Pressure as a control on the density of ZrRu3C (Pm-3m)

The task: find the pressure at which ZrRu3C (Pm-3m) has a density of 10.244 g/cm³, within 0.010 g/cm³. We calculate with PBEsol in VASP. Here the calculation accepts only a few settings, namely 0, 2, 4 and 6 GPa.

At 0 GPa, our first run yields 10.169 g/cm³.
So far the result is too low. We know that pressure raises the density. This points us to 2 GPa, and the run there gives 10.239 g/cm³.
This is within the tolerance, so the search stops here.